For AlAg2BS4 (I-4), the share of Ag replaced by Na is sought at which the band gap equals 2.564 eV within a tolerance of 0.040 eV. The band gap is calculated with r2SCAN using VASP. Calculations are available only at 0, 25, 50, 75 and 100 %.

The search begins at 75 %, where the result is 3.141 eV. The value lies above the target, but with only one point the direction in which to proceed is undetermined. A run at 100 % gives 4.170 eV. A straight line through the last two runs reaches the target at about 61 %. The nearest available setting lies at 50 %, where the result is 2.750 eV. The target has not yet been reached, although the last step went the right way. The next calculation is carried out beyond the previous setting, at 0 %, giving 2.555 eV. This lies within the tolerance, and no further runs are required. Interpolated between the calculated points, exactly 2.564 eV would be attained at about 2.3 %.